To find the share of O replaced by F that brings the lattice parameter a of GeO2 (rutile) to 4.487 Å (within 0.010 Å), I ran a series of PBEsol calculations with GPAW 26.7.0. The settings available are 0, 6.25, 12.5 and 25 %. No other values can be run.

The run at 12.5 % is the starting point, and it yields 4.534 Å. Too high, but a single run doesn't show the trend. A second run at 0 % gives 4.435 Å. From the last two results, a straight line hits the target at roughly 6.6 %. The nearest setting, 6.25 %, gives 4.480 Å. The result is within the tolerance around the target, which ends the search after three runs.